Finding the pressure that gives NbAs (I4_1md) a chosen mean nearest-neighbour distance

At which pressure does the mean nearest-neighbour distance of NbAs (I4_1md) come to 2.60 Å, within 0.01 Å? The following runs with PBE in GPAW settle this. Calculations are available only at the following settings: 0, 2.5, 5 and 10 GPa.

At 0 GPa, the first calculation gives 2.63 Å. The current value is too high. Since pressure usually brings the atoms closer together, the next setting has to lie on the side that corrects this, which is 5 GPa. It gives 2.60 Å. With that, the target is reached within the tolerance and the workflow stops.